Using PBE in Quantum ESPRESSO, we calculate the density of states near the Fermi level of 8 crystals with the cubic perovskite structure that contain oxygen one after the other until one of them comes within 0.01 states/eV per atom of 0.45 states/eV per atom.

The table below gives the mean nearest-neighbour distance for each candidate, taken from earlier calculations.

| candidate | mean nearest-neighbour distance (Å) |
|---|---|
| MgNbO3 | 2.162 |
| CaNbO3 | 2.178 |
| LaFeO3 | 2.098 |
| MgCrO3 | 2.017 |
| TaHgO3 | 2.187 |
| LaTiO3 | 2.142 |
| SrVO3 | 2.090 |
| AlGaO3 | 1.992 |

In crystals with the cubic perovskite structure that contain oxygen, as earlier results show, the density of states near the Fermi level mostly decreases as the mean nearest-neighbour distance becomes larger. This served as our guide in the search.

Our first candidate, TaHgO3, gives a density of states near the Fermi level of 0.31 states/eV per atom. To bring the value up, we take LaTiO3, which has a smaller mean nearest-neighbour distance (2.142 Å). This gives 0.43 states/eV per atom. The last result falls short, so we go to LaFeO3, where the mean nearest-neighbour distance is smaller (2.098 Å). The calculation gives 0.45 states/eV per atom. This is the crystal we were looking for, so the search ends here.